This entry searches 11 crystals of space group R-3 for one whose band gap is 1.83 eV to within 0.10 eV. Candidates are calculated one after another with PBE, using Quantum ESPRESSO. For each candidate the formation energy is already known from earlier calculations, and these values are collected in the following table.

| candidate | formation energy (eV/atom) |
|---|---|
| Li2PtOsO6 | -1.177 |
| MgCdC2O6 | -1.720 |
| MgSnB2O6 | -2.267 |
| LuGaO3 | -2.676 |
| La4Hf3O12 | -3.507 |
| CaPdCl6 | -1.092 |
| MgRuO3 | -1.592 |
| TlCuC2O6 | -1.028 |
| CaLi3MnAs3 | -0.591 |
| La2GaInO6 | -2.542 |
| In6WO12 | -1.676 |

Among crystals of space group R-3, a higher formation energy has generally gone together with a smaller band gap in earlier results, which helps to decide which candidate to try. Starting with LuGaO3, the calculation gives 3.72 eV. Since the result lies above the target, the next candidate should have a higher formation energy. The crystal MgCdC2O6, with -1.720 eV/atom, gives 3.51 eV. To bring the result down, a crystal with a higher formation energy is needed, and TlCuC2O6, with a formation energy of -1.028 eV/atom, gives 0.00 eV. The last two results, taken on a straight line, point to a formation energy of about -1.389 eV/atom, so MgRuO3 is chosen, whose formation energy of -1.592 eV/atom is closest among those left. It gives 0.00 eV. To bring the result up, a crystal with a lower formation energy is needed, and In6WO12, with a formation energy of -1.676 eV/atom, gives 1.80 eV. The value is close enough to the target of 1.83 eV, so the search ends with this crystal.